At which pressure does the volume per atom of CsLiAu2Cl6 (I-4m2) reach 24.7 Å³, within 0.2 Å³? This was determined with r2SCAN calculations in VASP 6.6.1. At 0, 1.5, 3 and 4.5 GPa, and at no other setting, runs could be performed.

A value of 29.1 Å³ is obtained in the first run, at 0 GPa.

It is known that pressure lowers the volume per atom. With the current value too high, 1.5 GPa is chosen next and yields 27.2 Å³.

A straight line through the last two runs reaches the target at about 3.5 GPa. The nearest available setting is 3 GPa, which gives 26.0 Å³.

From a straight line through the two most recent results, the target should be met at roughly 4.6 GPa. At 4.5 GPa, the nearest available setting, the result is 24.7 Å³.

This lies within the tolerance, so the search ends here.